Target transverse speed of sound within crystals of three elements

Target: a transverse speed of sound of 3.2 km/s within 0.1 km/s, among 11 crystals of three elements. Each candidate is calculated in turn with rev-vdW-DF2 in CP2K. Known mean nearest-neighbour distances of the candidates, taken from earlier calculations, are listed below.

```
candidate         structure  mean nearest-neighbour distance (Å)
CsCdBr3    cubic perovskite                               3.0091
Sn5Te4Se             I4/mmm                               3.1494
SrAl2Te4               I422                               2.7732
ScGaN2                 R-3m                               2.1840
Sn2TeSe              P4/mmm                               3.1452
RuSbAs               Pmn2_1                               2.5450
ZrTaC2                 R-3m                               2.2589
TaNbN                P4/nmm                               2.2125
Si2GeSn               P-4m2                               2.5049
ScAuSn         half-Heusler                               2.8137
TaNbW2                F-43m                               2.7902
```

In earlier results for crystals of three elements, mean nearest-neighbour distances and transverse speeds of sound mostly move in opposite directions: a larger mean nearest-neighbour distance usually means a lower transverse speed of sound. This guides the choice.

Candidate 1 is ScAuSn, with a transverse speed of sound of 2.3 km/s. Below the target, so a smaller mean nearest-neighbour distance is tried next. Si2GeSn, at 2.5049 Å, gives 3.3 km/s. Close enough to 3.2 km/s, so this is the crystal sought.